Which of the 15 crystals of space group P4/mmm that contain nitrogen reaches a Fermi velocity of 4.026 ×10⁵ m/s, within 0.200 ×10⁵ m/s, follows from calculations with PBE in the unnamed code, run for one candidate at a time.

The table below lists the volume per atom for each candidate, taken from earlier calculations.

| candidate | volume per atom (Å³) |
|---|---|
| VWN2 | 9.63 |
| Sc2CN | 12.13 |
| Zr2CN | 12.58 |
| In2CN | 13.55 |
| NbVN2 | 9.96 |
| ZrNbN2 | 11.45 |
| Hf2CN | 12.17 |
| VMoN2 | 9.57 |
| VRuN2 | 9.44 |
| TiNbN2 | 10.25 |
| ZrAlCN | 11.31 |
| Ti2CN | 9.85 |
| Cr2CN | 8.66 |
| TaNbN2 | 10.78 |
| NbRuN2 | 10.41 |

Among crystals of space group P4/mmm that contain nitrogen, a larger volume per atom mostly goes with a higher Fermi velocity, according to earlier results. The search uses this to choose candidates. Starting with Ti2CN, the search obtains 5.933 ×10⁵ m/s. Too high. A candidate with a smaller volume per atom follows, namely VRuN2 at 9.44 Å³, and yields 2.657 ×10⁵ m/s. The last two results, joined by a straight line, point to a volume per atom of about 9.61 Å³. VWN2 (9.63 Å³) lies nearest and gives 4.183 ×10⁵ m/s. The crystal therefore fits the target, which ends the search.